**Selection by substitution energy from fluorine-doped crystals**

Target: substitution energy of 1.14 eV (tolerance 0.08 eV). Candidates: 12 fluorine-doped crystals. Method: PBE, the unnamed code, one candidate per run.

The table lists the distance to the site's neighbours of every candidate, taken from earlier calculations.

| candidate | crystal structure | defect | mean distance to neighbours (Å) |
|---|---|---|---|
| MgZn3O4 | R-3m | F-doped, cell of 32 atoms | 2.282 |
| Ba2SrHf3O9 | Cmmm | F-doped, cell of 30 atoms | 2.260 |
| Ti3O | P-31c | F-doped, cell of 48 atoms | 2.211 |
| ZnO | wurtzite | F-doped, cell of 36 atoms | 2.214 |
| Zr3CN | R3c | F-doped, cell of 30 atoms | 2.411 |
| Zr4Hf3N7 | C2/m | F-doped, cell of 28 atoms | 2.454 |
| Ti4O5 | I4/m | F-doped, cell of 36 atoms | 2.309 |
| YTaO4 | P2/c | F-doped, cell of 24 atoms | 2.178 |
| TiSi2O6 | C2 | F-doped, cell of 36 atoms | 1.998 |
| Mg4ZnO5 | R-3m | F-doped, cell of 40 atoms | 2.270 |
| Ti3NbAl2C2 | P3m1 | F-doped, cell of 32 atoms | 2.274 |
| La2O3 | P6/mmm | F-doped, cell of 30 atoms | 2.576 |

In earlier results for fluorine-doped crystals, distance to the site's neighbours and substitution energy mostly move in opposite directions: a larger distance to the site's neighbours means a lower substitution energy. This informs which candidate is tried.

F-doped Ti3NbAl2C2 is calculated first. Result: 0.00 eV. Too low. Next candidate with a smaller distance to the site's neighbours: F-doped YTaO4 (2.178 Å), result 1.54 eV. Linear estimate from the last two results: distance to the site's neighbours ≈ 2.203 Å. Nearest remaining candidate: F-doped Ti3O (2.211 Å), result 2.05 eV. The result for F-doped Ti3O moved away from the target, contrary to the rule of thumb. Distance to the site's neighbours is therefore not the only factor. Since the value is above the target, F-doped Mg4ZnO5 is chosen for its larger distance to the site's neighbours (2.270 Å). Result: 1.11 eV. This crystal fits the search, which ends after four runs.